## Determination of the biaxial strain in the (001) plane at which Hf2Au (I4/mmm) attains a target density of states near the Fermi level

We searched for the biaxial strain in the (001) plane that brought the density of states near the Fermi level of Hf2Au (I4/mmm) to 0.308 states/eV per atom, within 0.002 states/eV per atom, using SCAN calculations performed with VASP 6.6.1. The geometries used here were taken from earlier relaxations with PBEsol. The grid of settings comprised -1.5, -0.75, 0, +0.75 and +1.5 % only.

Starting at 0 %, we obtained 0.332 states/eV per atom.
Since the value was above the target and one run gave no indication of direction, a second calculation was performed at +0.75 %, yielding 0.362 states/eV per atom.
The straight line through the previous two runs crossed the target at about −0.60 %. At −0.75 %, the setting nearest to this, the value was 0.313 states/eV per atom.
The target had not yet been reached, although the last step went the right way, so the next run was made at −1.5 %, with the result 0.309 states/eV per atom.
This was within the tolerance, and the search ended.